Using ABINIT 10.8.3 with PBE+D3(BJ), we search for the biaxial strain in the (0001) plane at which the strain normal to the plane of TeSe (P3_221) equals -0.567 %, allowing 0.100 %. Runs can be performed at -1.6, -0.8, +0.8 and +1.6 %, but not at any intermediate setting.

A first run at -1.6 % gives 1.157 %.

The result so far is too high. Since a crystal that is stretched in a plane usually gets thinner across it, we move to +0.8 %, which gives -0.569 %.

This is within the tolerance, so the search ends here after two runs.